We want to find the biaxial strain in the (11-20) plane at which Zn3Cd2S5 (R3m) has a density of 4.652 g/cm³, give or take 0.006 g/cm³. To get there, we run PBEsol in VASP. The runs are limited to -3, -2, -1 and 0 %, with nothing in between.

Our first run is at 0 %, and it comes out at 4.519 g/cm³.

So far the result is too low. The physics helps here: stretching a crystal usually lowers its density. Following that, we pick -1 %, which comes out at 4.565 g/cm³.

The linear estimate from the last two runs puts the target at about -2.9 %. At -3 %, the nearest option, we get 4.649 g/cm³.

That lands inside the tolerance around the target of 4.652 g/cm³, so we stop.

All the runs we just went through are collected below, in the order they were made.

| strain (%) | density (g/cm³) |
|---|---|
| 0 | 4.519 |
| -1 | 4.565 |
| -3 | 4.649 |